Target: a band gap of 5.57 eV for LaYAl2O6 (I-42m), within 0.01 eV. The setting varied is biaxial strain in the (001) plane, and each run uses HSE06@PBE in GPAW 26.7.0. Each structure had first been relaxed with PBEsol. The choice of setting is confined to 0, +0.8, +1.6 and +2.4 %.

The search starts at 0 %, which gives 5.46 eV.

Because the opening run sat at an extreme of the range and fell short, the search can move in one direction only. +1.6 % is next and yields 5.57 eV. The result is close enough to the target, and no further runs are needed.